# Finding the biaxial strain in the (001) plane that gives AgMo (P4/mmm) a target volume per atom

Using LDA in VASP, we seek the biaxial strain in the (001) plane for which the volume per atom of AgMo (P4/mmm) comes to 15.72 Å³, allowing a tolerance of 0.03 Å³. Because the runs could be performed only at -1.2, 0, +1.2 and +2.4 %, the search for the wanted value is restricted to these settings.

The first run, at 0 %, gives 15.38 Å³. The value so far was too low. Because stretching a crystal usually gives it more volume, the next run used +2.4 %, which gave 15.73 Å³. This lies within the tolerance, so the search ends here. An interpolation between the runs places an exact value of 15.72 Å³ at roughly +2.33 %.